### Minimum direct gap of WSeS (single layer) as a function of biaxial strain in its plane

Target: a minimum direct gap of 2.08 eV within 0.02 eV for WSeS (single layer). Variable: biaxial strain in its plane. Calculations: PBEsol, VASP. Restriction: the setting is limited to -1.6, -0.8, 0, +0.8 and +1.6 %.

Run 1 (+1.6 %): 1.62 eV. The starting setting was at one end of the range, and it fell short. Hence only settings on the opposite side are left, and +0.8 % is tried next, giving 1.72 eV. A straight line through the last two runs reaches the target at about −2.08 %. The nearest available setting is −1.6 %, which gives 2.07 eV. The result lies within the tolerance around the target 2.08 eV. The search stops after three runs.